Among 9 crystals that contain aluminium, which one has a refractive index of 2.259, within 0.030? We calculate the refractive index one candidate at a time with r2SCAN in the unnamed plane-wave code. The earlier calculations give us the minimum direct gap of every candidate, as the table shows:

| candidate | structure | minimum direct gap (eV) |
|---|---|---|
| NaMg2AlTe4 | I-42m | 2.9 |
| AlP | zinc blende | 3.9 |
| AlBO3 | R-3c | 7.0 |
| Al2Ag2SeS3 | C2 | 2.3 |
| YAl3O6 | R3 | 5.9 |
| Ba2TaAlO6 | Fm-3m | 4.1 |
| AlGa5N6 | P31m | 2.8 |
| AlGaAg2S4 | I-4 | 2.0 |
| Al3CuAs2Se2 | P-4m2 | 1.4 |

Among earlier results for crystals that contain aluminium, those with a larger minimum direct gap mostly have a lower refractive index, so that is what guides the choice here.

1. We start with AlBO3, and its refractive index comes out as 1.743.
2. The value is too low. The next choice is therefore Ba2TaAlO6, which has a smaller minimum direct gap of 4.1 eV, and its result is 2.077.
3. Drawing a straight line through the last two points, the target should sit near a minimum direct gap of 2.5 eV. The closest remaining candidate is Al2Ag2SeS3, at 2.3 eV, which gives 2.340.
4. A straight line through the last two results puts the target at a minimum direct gap of about 2.9 eV. Among the candidates left, NaMg2AlTe4 comes nearest with 2.9 eV, and it gives 2.239.

So this is the crystal we were looking for.